The question here is the pressure at which the lattice parameter c of FeCo9 (P-6m2) comes to 20.1965 Å, within 0.0090 Å. It is answered by calculations with PBE in VASP. Calculations can be done at 0, 1.5, 3, 4.5 and 6 GPa and at no other setting.

At 0 GPa, the first run gives 20.2907 Å.

It is known that pressure usually shortens the lattice parameters. With the current value too high, the search continues at 3 GPa, which yields 20.1965 Å. This is within the tolerance, and the search ends.